Share of P replaced by As as a route to a target effective electron mass in MgP4 (P2_1/c)

Calculations with r2SCAN in VASP 6.6.1 are used to find the share of P replaced by As at which MgP4 (P2_1/c) has an effective electron mass of 0.379 mₑ. A deviation of up to 0.005 mₑ is accepted. The available settings are 12.5, 50, 75 and 100 %, and no others can be run.

A first run at 75 % gives 0.335 mₑ. This is below the target, and one run cannot tell which way to move. A second run at 50 % gives 0.376 mₑ. This is within the tolerance. The search is complete.